Aim: find the share of Na replaced by Li at which NaI (rock salt) has a mean nearest-neighbour distance of 3.119 Å, within 0.020 Å, using r2SCAN in GPAW. Calculations can be done at 0, 25, 75 and 100 % and at no other settings.

The first run, at 75 %, gives 3.081 Å.

This is below the target. With a single run the direction is unclear, so 100 % is tried next: 3.015 Å.

That step went the wrong way, so the next run is at 25 %: 3.188 Å.

The target of 3.119 Å falls between the results for 25 % and 75 %, and neither is close enough. The best available is 75 %, with 3.081 Å. Interpolating linearly between the two gives about 57 %.

In order of execution, the runs described above were:

```
share replaced (%)  mean nearest-neighbour distance (Å)
75                                                3.081
100                                               3.015
25                                                3.188
```